Which of the crystals of space group P6_3mc reaches the wanted formation energy?

Which of 9 crystals of space group P6_3mc has a formation energy of -0.4188 eV/atom, within 0.0500 eV/atom? We calculate the formation energy one candidate at a time with MS-B86bl in VASP 6.6.1. The following table gives the mean atomic mass, known in advance, for each candidate.

| candidate | mean atomic mass (u) |
|---|---|
| YInCO | 57.9 |
| NbNiGe | 74.7 |
| YAlCO | 36.0 |
| YGaCO | 46.7 |
| HfNiGe | 103.3 |
| YScCO | 40.5 |
| ZrNiGe | 74.2 |
| MgAuAs | 98.7 |
| TaNiGe | 104.1 |

Earlier results for crystals of space group P6_3mc show that those with a higher mean atomic mass mostly have a higher formation energy. We use this to guide the choice. For YScCO, the first candidate, we get -1.8092 eV/atom. This is too low, so we move to a crystal with a higher mean atomic mass: HfNiGe, with 103.3 u. It gives -0.7922 eV/atom. Since the value is too low, we try TaNiGe, which has a higher mean atomic mass (104.1 u). It gives -0.3955 eV/atom. That makes this crystal the one we want, and we stop here.